Calculations with r2SCAN in the unnamed code are used to find the pressure at which Ge3Sn3As8 (R-3m) has a density of 5.85 g/cm³, to within 0.01 g/cm³. The choice is limited to 0, 0.5, 1 and 2 GPa, because runs were possible only at these settings.

We start at 0.5 GPa, which gives 5.72 g/cm³. Up to this point the value was too low. It is known that pressure raises the density, so the search moved to 1 GPa and obtained 5.76 g/cm³. A linear estimate based on the last two runs points to about 2.12 GPa. We therefore run at 2 GPa, the closest available setting, and obtain 5.85 g/cm³. This meets the target within the tolerance, which ended the search.

The runs described so far are summarised below in the order in which they were made.

| pressure (GPa) | density (g/cm³) |
|---|---|
| 0.5 | 5.72 |
| 1 | 5.76 |
| 2 | 5.85 |